Finding the biaxial strain in the (001) plane that gives YSc6InN8 (Cmmm) a chosen volume per atom

For YSc6InN8 (Cmmm), we look for the biaxial strain in the (001) plane that gives a volume per atom of 12.15 Å³, to within 0.04 Å³. Each run is a PBE calculation in VASP. The choice is restricted to 0, +1.5, +3 and +4.5 %, since these are the only settings at which a run can be made.

Starting at +3 %, we find 12.71 Å³. So far the value is too high. Physics gives a clear hint here: stretching a crystal usually gives it more volume. Following that hint, we move to +1.5 % and obtain 12.43 Å³.

The last two points, joined by a straight line, reach the target at about 0.0 %. At 0 %, the nearest setting, the result is 12.15 Å³. The search is finished, since this value is close enough to 12.15 Å³. It took three runs.